## Screening crystals that contain lead for a prescribed elastic constant C33

We search 13 crystals that contain lead for an elastic constant C33 of 96 GPa, allowing a tolerance of 7 GPa. Each candidate is treated individually with MACE 0.3.16 at the MACE-MPA-0 level. The volume per atom of each candidate, known from earlier calculations, is listed below.

| candidate | volume per atom (Å³) |
|---|---|
| CdPbTe2 (R-3m) | 31.9 |
| Fe2SnPb (P-6m2) | 18.9 |
| Hg2PbS3 (P-3m1) | 23.3 |
| PbBiO2 (P6_3/mmc) | 20.3 |
| BaPbSO2 (P4/mmm) | 20.5 |
| LiAu2Sn2Pb (R3m) | 25.0 |
| HfSnPb2O6 (P4/mmm) | 14.1 |
| LiGaPb2O6 (P-31m) | 12.4 |
| Mg10CdPb (P-62m) | 23.2 |
| BaCaAl4Si2Pb2 (P3m1) | 26.0 |
| Si5Ge2PbC4 (R3) | 14.9 |
| Pb6Te5Se (P-3m1) | 34.5 |
| Au2PbO4 (I4_1/a) | 14.6 |

Among crystals that contain lead, previous calculations indicate that a larger volume per atom generally accompanies a lower elastic constant C33, and the selection is made accordingly.

The initial candidate, HfSnPb2O6, returns an elastic constant C33 of 278 GPa. This result is too high, so a crystal with a larger volume per atom is chosen next: BaCaAl4Si2Pb2, with a volume per atom of 26.0 Å³. It gives 64 GPa. The linear estimate based on the preceding two results gives a volume per atom of roughly 24.2 Å³. We therefore calculate LiAu2Sn2Pb (25.0 Å³), the closest remaining candidate, and obtain 61 GPa. Contrary to the rule of thumb, LiAu2Sn2Pb moved the result away from the target. Evidently the volume per atom does not account for everything, and the search goes on. With the result too low, Hg2PbS3 is selected for its smaller volume per atom (23.3 Å³). Its calculated value is 90 GPa. Its result meets the target of 96 GPa, so this is the crystal that was looked for.